The aim is to find which of 11 crystals of three elements has a Young's modulus of 383.7 GPa, within 10.0 GPa. The Young's modulus is calculated with PET-OMAD-S in UPET, one candidate at a time.

From earlier calculations, the mean nearest-neighbour distance is known for every candidate. The values are shown below.

| candidate | mean nearest-neighbour distance (Å) |
|---|---|
| KZn4As3 (P4/mmm) | 2.633 |
| AgGaS2 (P3m1) | 2.428 |
| Ga3SbAs2 (I-4m2) | 2.498 |
| RbNa3Br4 (Pm-3m) | 3.137 |
| MgMoN2 (P-6m2) | 2.105 |
| FeSeS (Pmn2_1) | 2.241 |
| K4HgP2 (R-3m) | 2.888 |
| Pt2SiSn (Pmn2_1) | 2.531 |
| Ti4NbN5 (Immm) | 2.104 |
| ZnCdTe2 (P3m1) | 2.682 |
| TaAlRu2 (Heusler) | 2.650 |

In earlier results for crystals of three elements, those with a larger mean nearest-neighbour distance mostly had a lower Young's modulus. The search relies on this trend when choosing candidates.

The first candidate is RbNa3Br4, whose Young's modulus comes out as 25.1 GPa.

This is too low, so the next candidate should have a smaller mean nearest-neighbour distance: FeSeS, with 2.241 Å. It gives 265.9 GPa.

Since the result is below the target, a crystal with a smaller mean nearest-neighbour distance is chosen next. This is Ti4NbN5, whose mean nearest-neighbour distance is 2.104 Å, and its result is 381.4 GPa.

That result is within the tolerance, so this is the crystal that was sought.